The question is at which strain along [010] under uniaxial stress the minimum direct gap of ZnSiN2 (Pna2_1) reaches 4.77 eV, within 0.01 eV. I answered it with HSE06@PBE calculations in GPAW. The crystal structures were relaxed with PBE beforehand, and these calculations use those geometries. Runs are restricted to the following settings: -1.5, 0, +1.5 and +3 %.

The first run, at 0 %, gives 4.97 eV. Too high, and one result says nothing about the direction. The next run, at +1.5 %, gives 4.87 eV. A straight line through the last two runs reaches the target at about +3.0 %. The nearest available setting is +3 %, which gives 4.77 eV. With this result inside the tolerance, the search is complete after three runs.